# Si3Ge (P3m1) and biaxial strain in the (0001) plane: a step-by-step search for a wanted in-plane stress

Suppose we want the in-plane stress of Si3Ge (P3m1) to be -7.7 GPa, within 0.7 GPa. At which biaxial strain in the (0001) plane does this happen? We find out through calculations with r2SCAN, run in VASP 6.6.1. Only -3, -1.5, +1.5 and +3 % are available as settings for the runs, and any answer must be chosen from among them.

The first run is made at +1.5 % and gives a value of 3.3 GPa. Since the result so far is too high and since more stretching needs more tensile stress, the sensible next step is -1.5 %. Running it gives -3.6 GPa.

A straight line through the last two runs reaches the target at about -3.3 %. The nearest setting available is -3 %, and it gives -7.7 GPa. This is close enough to -7.7 GPa to count as a match, so no further runs are needed. In total we made three runs.

The table below lists every run described above, in the order in which we carried them out.

| strain (%) | in-plane stress (GPa) |
|---|---|
| 1.5 | 3.3 |
| -1.5 | -3.6 |
| -3 | -7.7 |